A search was made for the pressure that brought the band gap of LiBr (rock salt) to 5.916 eV, within 0.010 eV, using calculations with r2SCAN in Quantum ESPRESSO. Only the settings 0, 0.5, 1 and 1.5 GPa were accessible to the calculations.

The initial setting was 0 GPa, for which 5.800 eV was obtained.

Since the first run already lay at an end of the range and fell below the target, the remaining choices lay on a single side. The search moved to 1 GPa, where the result was 5.956 eV.

The target lay between the results at 0 GPa and 1 GPa, so the next run was made at 0.5 GPa, between the two. It gave 5.884 eV.

The search therefore found no suitable setting. Of the two neighbouring settings 0.5 GPa and 1 GPa, whose results lay on either side of the target of 5.916 eV, 0.5 GPa was closer, with 5.884 eV. Linear interpolation gave an estimate of about 0.72 GPa.